Finding the biaxial strain in the (0001) plane that gives ScGa2InO6 (R3) the minimum direct gap I want

The question is at which biaxial strain in the (0001) plane the minimum direct gap of ScGa2InO6 (R3) reaches 2.635 eV, within 0.010 eV, and PBE calculations in VASP 6.6.1 are used to find it. We can run the calculation at 0, +0.8, +1.6 and +2.4 % and at no other setting.

A first calculation at +2.4 % comes out at 2.364 eV. The first run used the setting at the very end of the range, and its result was too low, so the search continued with the settings on the only side left, beginning with +0.8 %. It gave 2.569 eV. From a straight line through the last two runs, the target should be met at around +0.28 %. The closest setting is 0 %, and it gives 2.632 eV. That is within the tolerance of the target, so the search stops here.